We're searching for the pressure that gives CsPbI3 (cubic perovskite) a volume per atom of 44.32 Å³, plus or minus 0.40 Å³, by running PBE in VASP at several settings. The set of possible runs is limited to 0, 1, 2, 3 and 4 GPa.

At 0 GPa, the first calculation comes out at 52.62 Å³. The current value is too high. It is known that pressure lowers the volume per atom. Following that, the next setting is 1 GPa, with a result of 49.61 Å³. If we draw a straight line through the last two runs, it reaches the target at about 2.8 GPa. The nearest setting we can use is 3 GPa, and that gives 45.54 Å³. Using a straight line through the two latest runs, we'd expect the target at about 3.6 GPa. We run the nearest setting, 4 GPa, and get 44.05 Å³. This is close enough to the target of 44.32 Å³, and we can stop.